This memo tracks a search on LiAlO2 (R-3m). The thickness of a film with (11-20) faces is varied until the electron affinity is 2.39 eV within 0.02 eV. All runs use PBE+D3(BJ) in CP2K. All geometries come from a prior relaxation with PBE. Runs are possible at 4.2, 5.7, 7.1 and 8.5 Å only.

We begin at 8.5 Å and get 2.33 eV. The first run used a setting at the end of the range. Its result was too low. Only settings on one side remain. The next run uses 5.7 Å. It gives 2.47 eV. The target lies between the results at 5.7 Å and 8.5 Å. Next is 7.1 Å, between them. It gives 2.40 eV. The result is close enough to 2.39 eV. The search ends here, after three runs.